Which strain along [11-20] under uniaxial stress brings NbMoS4 (P-6m2) to the set density

The question is at which strain along [11-20] under uniaxial stress the density of NbMoS4 (P-6m2) comes to 4.653 g/cm³, within 0.004 g/cm³. It is settled by rev-vdW-DF2 calculations run in CP2K 2026.2. Calculations are available at -1.5, -0.75, 0, +0.75 and +1.5 % and at no other settings.

The first run, at 0 %, gives 4.671 g/cm³. Stretching a crystal usually lowers its density. With the current value too high, that points to +0.75 %, which gives 4.651 g/cm³. +0.75 % meets the target with 4.651 g/cm³, after two runs.